We look for a crystal among 13 crystals of four elements whose formation energy is -1.775 eV/atom, within 0.100 eV/atom. The formation energy is calculated with PBE, using the unnamed code, for one candidate after the other. The table below collects the mean nearest-neighbour distance of the candidates, taken from earlier calculations.

```
candidate    structure  mean nearest-neighbour distance (Å)
GaIn2BiSb2          Cm                               2.7783
ZrTi3Al3Ga          Pm                               2.8172
Sr2NiTeO6       P4/mbm                               2.0800
La2TaPO8            Cm                               1.9089
Al2Ga3InN6       P-4m2                               1.9601
NaLi3C2O6         C2/m                               1.5553
ZrSi3Ge2C2        P3m1                               2.1259
CsYCr2O6        P4/mmm                               2.0743
Y2Si3N4O3      P-42_1m                               1.8040
ZnCdCu2O4           Cm                               1.9947
Zn3Cd3Se2S4       P3m1                               2.4569
BaSr3Zr4O12      Im-3m                               2.2647
NiPt3Si2Ge2         Pm                               2.4112
```

Among crystals of four elements, earlier results suggest that the formation energy is mostly higher when the mean nearest-neighbour distance is larger. The search makes use of this trend.

We begin with NiPt3Si2Ge2. Its formation energy comes out as -0.540 eV/atom.

Since the result is above the target, we look for a smaller mean nearest-neighbour distance. ZnCdCu2O4, at 1.9947 Å, gives -0.730 eV/atom.

Too high. The next choice is NaLi3C2O6, with a smaller mean nearest-neighbour distance of 1.5553 Å, and it yields -1.777 eV/atom.

That is close enough to -1.775 eV/atom, and the search among the crystals is complete.